The question is which of these 11 crystals of space group P6_3/mmc has a volume per atom of 18.64 Å³, within 0.90 Å³. The volume per atom is calculated with PBE in the unnamed code, one candidate at a time.

Here is the mean atomic mass for all candidates, which was known beforehand.

| candidate | mean atomic mass (u) |
|---|---|
| Sc | 44.96 |
| Li3Lu | 48.95 |
| Nb2BS | 57.17 |
| Li3B | 7.91 |
| SnTe | 123.16 |
| GeBP2 | 36.35 |
| CaB3 | 18.13 |
| AlTlP | 87.45 |
| Cu | 63.55 |
| HgBr3 | 110.08 |
| Al2InN3 | 35.13 |

Earlier results for crystals of space group P6_3/mmc show that those with a higher mean atomic mass mostly have a larger volume per atom. That guides the choice of the next candidate.

For Al2InN3, the first candidate, the result is 9.96 Å³. The last result lies below the target. Going to a higher mean atomic mass, the choice is AlTlP with 87.45 u, giving 21.61 Å³. A straight line through the last two results puts the target at a mean atomic mass of about 74.11 u. Of the remaining candidates, Cu comes closest with 63.55 u, and it gives 11.96 Å³. The closest we got was 21.61 Å³ for AlTlP. Based on the computed values and the rule the search followed, the mean atomic mass we are looking for should lie between 63.55 u and 87.45 u. There is no untried candidate in that range, so the search stops here.